The goal is a volume per atom of 6.765 Å³ for FeB4 (Pnnm), give or take 0.009 Å³. The question is what biaxial strain in the (100) plane gets there. We use LDA calculations in Quantum ESPRESSO to find out. Runs were possible at a fixed set of settings only. These were -2.4, -1.6, -0.8 and 0 %.

The first run is at 0 %. It gives 6.883 Å³.
The current value is too high. Here the physics helps, since stretching a crystal usually gives it more volume. The next setting is therefore -1.6 %. It gives 6.759 Å³.
This is close enough to the target of 6.765 Å³. The search stops after two runs.
Between the runs, interpolation places the exact target of 6.765 Å³ at around -1.523 %.